The question addressed is which biaxial strain in the (010) plane brings the volume per atom of Fe3Co4Pd4Pt (Pmm2) to 12.511 Å³, within 0.010 Å³. Answers are obtained from PBEsol calculations carried out in VASP. Within this study, a crystal can be evaluated at -2.25, -1.5, -0.75 and 0 % only.

The initial setting is -2.25 %. This gives 12.349 Å³. So far the value is too low. It is known that stretching a crystal usually gives it more volume. The search therefore moves to -1.5 %, and the result is 12.431 Å³. A linear estimate from the two latest runs gives approximately -0.77 %. The nearest available setting is -0.75 %, where the result is 12.510 Å³. This value satisfies the tolerance, and the search therefore ends.